A target formation energy among crystals that contain iridium

The question is which of 10 crystals that contain iridium reaches a formation energy of -0.317 eV/atom, to within 0.020 eV/atom. Each candidate is calculated in turn using PW91 in VASP 6.6.1. The table below lists the mean nearest-neighbour distance of every candidate, taken from earlier calculations.

| candidate | structure | mean nearest-neighbour distance (Å) |
|---|---|---|
| ZrIr3 | P6_3/mmc | 2.779 |
| PdIrGe | P6_3/mmc | 2.593 |
| Mn6NiIr | P-6m2 | 2.426 |
| AlIr2Si2 | P-3m1 | 2.430 |
| Mn6AuIr | P-6m2 | 2.425 |
| IrMo | WC type | 2.763 |
| Nb6AlIr | Pm-3 | 2.656 |
| Mn6PtIr | P-6m2 | 2.429 |
| TaIr6SiGe | P-6 | 2.604 |
| Nb3Ir | Pm-3n | 2.670 |

For crystals that contain iridium, earlier results show that a larger mean nearest-neighbour distance mostly goes with a lower formation energy, and the choice of candidates followed this trend.

The first calculation, for ZrIr3, gives -0.705 eV/atom. The value lies below the target. The next candidate, PdIrGe, has a smaller mean nearest-neighbour distance of 2.593 Å and gives -0.072 eV/atom. A linear estimate from the last two results points to a mean nearest-neighbour distance of about 2.665 Å. The closest remaining candidate is Nb3Ir, with 2.670 Å, which gives -0.413 eV/atom. From a straight line through the last two results, the target should lie at a mean nearest-neighbour distance of about 2.648 Å. Nb6AlIr, at 2.656 Å, is the nearest of those left and gives -0.326 eV/atom. The result matches the target of -0.317 eV/atom within the tolerance, so this crystal is the one sought.